The mean nearest-neighbour distance of ScAl2 (cubic Laves) as a function of pressure

We seek the pressure that brings the mean nearest-neighbour distance of ScAl2 (cubic Laves) to 2.7879 Å. The tolerance is 0.0050 Å. Calculations use PET-OMAD-S in UPET. Calculations are available only at 0, 2.5, 5 and 10 GPa.

The first run, at 0 GPa, gives 2.8140 Å.

The value so far is too high. Since pressure usually brings the atoms closer together, the next run uses 2.5 GPa. It gives 2.7863 Å. This is within the tolerance of the target, so the search stops.